Calculations with PBE+D3(BJ) in GPAW 26.7.0 are made one candidate at a time, to find which of 10 sheets that contain tellurium has an energy above the bulk of 0.32 J/m², within 0.01 J/m². For every candidate, the layer spacing is known from previous calculations:

```json
[
  {"candidate": "Hf2TeSe2S", "layer spacing (Å)": 6.3024},
  {"candidate": "VPtTe2Se2", "layer spacing (Å)": 5.8932},
  {"candidate": "ZrTiTe4", "layer spacing (Å)": 6.5038},
  {"candidate": "InBiTeSe2", "layer spacing (Å)": 9.5076},
  {"candidate": "BiTeI", "layer spacing (Å)": 6.9027},
  {"candidate": "W2TeSe3", "layer spacing (Å)": 6.4288},
  {"candidate": "Zr2TeSe2S", "layer spacing (Å)": 6.2651},
  {"candidate": "TiTeS", "layer spacing (Å)": 6.1365},
  {"candidate": "CrSiTe3", "layer spacing (Å)": 6.6845},
  {"candidate": "Cr2SiGeTe6", "layer spacing (Å)": 6.6756}
]
```

For sheets that contain tellurium, earlier calculations suggest that the energy above the bulk is mostly lower when the layer spacing is larger. The choice of candidates follows that trend. The search starts with W2TeSe3, which gives 0.61 J/m². Too high, then. Next is BiTeI, whose layer spacing of 6.9027 Å is larger, and it yields 0.32 J/m². This is the crystal the search was looking for, found after two runs.